To find where the mean nearest-neighbour distance of HfO2 (P4_2/nmc) equals 2.07 Å within 0.01 Å, we vary the share of Hf replaced by Ti and calculate each setting with MACE-MPA-0 in MACE. We compute this quantity only at 0, 25, 50, 75 and 100 %.

The search begins at 100 %, which yields 1.88 Å. The search starts at one end of the range, where the value turns out too low. The remaining settings all lie on one side, and the run with 50 % returns 1.91 Å. The last step goes the right way but not far enough, so we continue to 0 %, which gives 2.06 Å. This run satisfies the tolerance and completes the search.